Let's find which pressure brings the mean nearest-neighbour distance of MgTe (wurtzite) to 2.7323 Å, within 0.0040 Å. The calculations use PBE+D3(BJ) in VASP. The set of possible runs is limited to 0, 1, 2, 3 and 4 GPa.

We start at 0 GPa and get 2.7751 Å. The value so far is too high. We know that pressure usually brings the atoms closer together, so the next setting should lie on the side that corrects this. That points to 2 GPa, which gives 2.7313 Å. Since this is within the tolerance of the target value, there is no need for another run. An interpolation between the runs puts an exact 2.7323 Å at roughly 1.95 GPa.